The question is which of 11 crystals of space group Pmn2_1 has a longitudinal speed of sound of 5.16 km/s, within 0.09 km/s. The longitudinal speed of sound is calculated with MACE-MPA-0 in MACE, one candidate at a time.

Earlier calculations supply the volume per atom of the candidates, which the table below collects.

```
candidate   volume per atom (Å³)
AlGaPN                    15.586
Ga2PN                     16.041
CoRuSiGe                  13.607
LaLu2YO6                  14.121
Pb2SeS                    28.921
MnCo2WP2                  11.582
ZrTaIr2Si2                15.535
CdBi2O6                   14.945
CoIrSiGe                  14.003
V2CoRuSi2                 12.915
Al2PCl                    27.276
```

Since earlier results for crystals of space group Pmn2_1 mostly pair a larger volume per atom with a lower longitudinal speed of sound, the search is steered accordingly.

The first candidate is Pb2SeS, with a longitudinal speed of sound of 2.92 km/s. Since the result is too low, Ga2PN is taken next, with its smaller volume per atom of 16.041 Å³. It gives 4.86 km/s. A straight line through the last two results puts the target at a volume per atom of about 14.049 Å³. Of the crystals left, CoIrSiGe comes nearest, at 14.003 Å³, and gives 5.16 km/s. The crystal sought is thus found, its value meeting the target of 5.16 km/s within the tolerance.